Which of 13 crystals of space group P4/mmm has a Young's modulus of 48.17 GPa, within 9.00 GPa? To answer this, candidates are calculated one after another using SevenNet-0 in SevenNet. The mean nearest-neighbour distance of each candidate is known from earlier calculations and is listed below.

| candidate | mean nearest-neighbour distance (Å) |
|---|---|
| Ba2SnPbO6 | 2.29 |
| CaSn2PbO6 | 2.21 |
| SnPb3Te4 | 3.24 |
| TiPd | 2.79 |
| Sr2TiBiO6 | 2.19 |
| Al2CoRu | 2.53 |
| HfGeSO2 | 2.30 |
| Sc3AlN4 | 2.13 |
| HfTa3O8 | 2.17 |
| BaSrTiNbO6 | 2.17 |
| ZrHfCO | 2.31 |
| Ta3WMo2 | 2.80 |
| BaFeCO2 | 2.14 |

Previous results show a tendency, within crystals of space group P4/mmm, for a larger mean nearest-neighbour distance to go with a lower Young's modulus. This informs the order in which candidates are examined.

First to be calculated is Sr2TiBiO6, with a Young's modulus of 177.01 GPa. With the value above the target, a candidate with a larger mean nearest-neighbour distance is needed, and TiPd (2.79 Å) gives 52.32 GPa. That matches the target of 48.17 GPa to within tolerance, so this crystal is the one sought, found after two runs.